## Screening crystals of space group P-42m for a given maximum zone-centre phonon frequency without LO shift

We look for a maximum zone-centre phonon frequency without LO shift of 356.5 cm⁻¹, within 10.0 cm⁻¹, among 11 crystals of space group P-42m. Each candidate is calculated in turn with PBEsol in VASP 6.6.1.

For each candidate, the mean nearest-neighbour distance is already available from earlier work. The table lists them.

| candidate | mean nearest-neighbour distance (Å) |
|---|---|
| Li2AuAsO4 | 1.8713 |
| ScGaIn2N4 | 2.0343 |
| ZrHf2TiO8 | 1.9888 |
| ZrHf3O8 | 2.0567 |
| Y2ScAlN4 | 2.0511 |
| ScAl2BN4 | 1.7680 |
| ZrHf3S8 | 2.5041 |
| Si14GeSn | 2.3746 |
| Li2AuAsTe4 | 2.6659 |
| YScAl2N4 | 1.9972 |
| Si5Sn2C | 2.1845 |

In previous results for crystals of space group P-42m, the maximum zone-centre phonon frequency without LO shift is mostly lower when the mean nearest-neighbour distance is larger. That trend guides which candidate to try. The search begins with Li2AuAsO4, whose maximum zone-centre phonon frequency without LO shift is 743.7 cm⁻¹. Above the target. Next is ZrHf3S8, with a mean nearest-neighbour distance of 2.5041 Å, which is larger. The calculation gives 386.1 cm⁻¹. Since the value lies above the target, we take Li2AuAsTe4, whose mean nearest-neighbour distance is larger at 2.6659 Å. Its result is 361.6 cm⁻¹. That matches the target 356.5 cm⁻¹ within the tolerance, and the search ends after three runs.